Problem: at which biaxial strain in the (001) plane does the density of Sr2NbRuO6 (I4/m) reach 5.768 g/cm³, within 0.007 g/cm³? I answer this with MACE-MPA-0 calculations in MACE 0.3.16. The settings available to me are 0, +0.75, +1.5 and +2.25 %, and nothing in between.

The first run, at +0.75 %, gives 5.863 g/cm³. The result is too high. I know that stretching a crystal usually lowers its density, so the next setting is +1.5 %. It gives 5.815 g/cm³.

A straight line through the last two runs reaches the target at about +2.23 %. The nearest available setting is +2.25 %, which gives 5.765 g/cm³. The result lies within the tolerance, and I end the search.